This search covers 10 crystals with the Heusler structure. The target is a lattice parameter a of 5.99 Å, with a tolerance of 0.03 Å, and I calculate the candidates singly with PBEsol in the unnamed code. Here is the mean atomic mass of every candidate, known in advance.

```json
[
  {"candidate": "FeCo2Ge", "mean atomic mass (u)": 61.59},
  {"candidate": "TiNi2Pt", "mean atomic mass (u)": 90.08},
  {"candidate": "LiSc2Ir", "mean atomic mass (u)": 72.27},
  {"candidate": "VAlNi2", "mean atomic mass (u)": 48.83},
  {"candidate": "Al2CuIr", "mean atomic mass (u)": 77.43},
  {"candidate": "Ta2WMo", "mean atomic mass (u)": 160.42},
  {"candidate": "CrGaCo2", "mean atomic mass (u)": 59.90},
  {"candidate": "TmInAg2", "mean atomic mass (u)": 124.87},
  {"candidate": "Al2CoAg", "mean atomic mass (u)": 55.19},
  {"candidate": "LuMnRh2", "mean atomic mass (u)": 108.93}
]
```

I used a trend from earlier results for crystals with the Heusler structure. Those with a higher mean atomic mass mostly also have a larger lattice parameter a.

First I calculated LiSc2Ir, and the lattice parameter a is 6.46 Å. The value is above the target. I therefore chose VAlNi2, with its lower mean atomic mass of 48.83 u, and got 5.73 Å. From a linear estimate over the last two runs, the mean atomic mass should be about 57.18 u. The closest remaining candidate is Al2CoAg at 55.19 u, which gives 6.00 Å. I therefore ended the search here, since this is the crystal I set out to find.